At what biaxial strain in the (001) plane does YAl2 (cubic Laves) reach a volume per atom of 20.505 Å³, to within 0.030 Å³? I run PW91 calculations in GPAW 26.7.0 to answer that. I can run the calculations at -1, -0.5, 0, +0.5 and +1 % and at no other settings.

The first result, at 0 %, is 20.333 Å³. At this point the result is too low, and stretching a crystal usually gives it more volume. That points to +0.5 %, and the run there gives 20.497 Å³. It falls within the tolerance, which ends the search after two runs.